# Effect of biaxial strain in the (010) plane on the volume per atom of Hf2SnPbO6 (Amm2)

At what biaxial strain in the (010) plane does the volume per atom of Hf2SnPbO6 (Amm2) come to 14.60 Å³, within 0.04 Å³? Calculations with SevenNet-0 in SevenNet 0.13.0 answer this. Results are available solely for -1, 0, +1 and +2 %.

The search starts at 0 %, with 14.53 Å³. The result is too low, and because stretching a crystal usually gives it more volume, the correction points toward +2 %. The run there gives 14.89 Å³. Since the target falls between the runs at 0 % and +2 %, the next run, at +1 %, gives 14.71 Å³. The target of 14.60 Å³ falls between the results of the neighbouring settings 0 % and +1 %, and the search ends without a setting that meets it. Linear interpolation suggests about +0.4 %. Of the two, 0 % is closer, with 14.53 Å³.